The aim was to find the biaxial strain in the (0001) plane for which the volume per atom of HfSe2 (R-3m) equals 26.8 Å³ within 0.1 Å³. All runs used HSE06+D3 in VASP. Calculations are available only at the following settings: -3, -1.5, 0, +1.5 and +3 %.

An initial calculation at +3 % yields 27.4 Å³. Because stretching a crystal usually gives it more volume, a value that is too high indicates on which side the target lies. The next run was therefore made at 0 % and yielded 26.2 Å³. A straight line through the last two runs reaches the target at about +1.5 %. The nearest available setting, +1.5 %, gives 26.8 Å³. This lies within the tolerance of the target value, and the search therefore stops here.

The following table gathers the runs described above, arranged in the order in which they were made.

| strain (%) | volume per atom (Å³) |
|---|---|
| 3 | 27.4 |
| 0 | 26.2 |
| 1.5 | 26.8 |